We sought the biaxial strain in the (010) plane at which the mean nearest-neighbour distance of TiNiPt2Si4 (Pm) reaches 2.4263 Å, within 0.0007 Å, using PBE calculations in GPAW 26.7.0. Runs are available at 0, +0.8, +1.6 and +2.4 % and at no other settings.

At 0 %, the calculated value is 2.4210 Å. The value obtained so far is too low. Since stretching a crystal usually moves its atoms apart, the next run was made at +1.6 %, which gives 2.4312 Å. The last two values, joined by a straight line, point to about +0.83 %. Since +0.8 % is the closest available setting, it was used next and gives 2.4259 Å. This lies within the tolerance, and the search ends here.